### Searching crystals of two elements for a chosen maximum zone-centre phonon frequency without LO shift

In this example we search 14 crystals of two elements for one with a maximum zone-centre phonon frequency without LO shift of 402 cm⁻¹, within 20 cm⁻¹. Each candidate's maximum zone-centre phonon frequency without LO shift is calculated in turn with PET-OMAD-S in UPET. Earlier calculations give the mean nearest-neighbour distance for every candidate, as shown here.

| candidate | structure | mean nearest-neighbour distance (Å) |
|---|---|---|
| SiGe3 | P-4m2 | 2.42 |
| ScPd3 | Cu3Au type | 2.79 |
| Si5Ge7 | P3 | 2.38 |
| NiSe | P4_2/mmc | 2.29 |
| Mg3W2 | Fmmm | 2.73 |
| ReC2 | P6_3/mmc | 2.09 |
| LaTl | CsCl type | 3.38 |
| Al3Cu | P4/mmm | 2.64 |
| PtRu3 | P-6m2 | 2.62 |
| Al3Ni5 | Cmmm | 2.43 |
| Al3Cu | R-3m | 2.64 |
| CoSe2 | Pa-3 | 2.37 |
| LaH2 | fluorite | 2.42 |
| Ta5Nb | Pmm2 | 2.69 |

In earlier results for crystals of two elements, the mean nearest-neighbour distance and the maximum zone-centre phonon frequency without LO shift mostly move in opposite directions, with a larger mean nearest-neighbour distance going with a lower maximum zone-centre phonon frequency without LO shift. This tells us which candidate to pick. Our first calculation is for Si5Ge7, and it gives 458 cm⁻¹. Since the value is too high, we look for a larger mean nearest-neighbour distance. Al3Ni5 has 2.43 Å, and its result is 400 cm⁻¹. This is within the tolerance, so this crystal is the one we were looking for.